The question was at which biaxial strain in the (001) plane the mean nearest-neighbour distance of LaAl2Co (Cmmm) reaches 2.6527 Å, within 0.0007 Å. It was answered by calculations with PBE in VASP 6.6.1. The answer has to be looked for among 0, +1, +2 and +3 %, since runs are possible at these settings only.

The first run, at +1 %, gave 2.6594 Å. It is known that stretching a crystal usually moves its atoms apart. With the current value too high, the search was therefore moved to 0 %, where 2.6532 Å was found. This agrees with the target of 2.6527 Å within the tolerance. In total, two runs were made.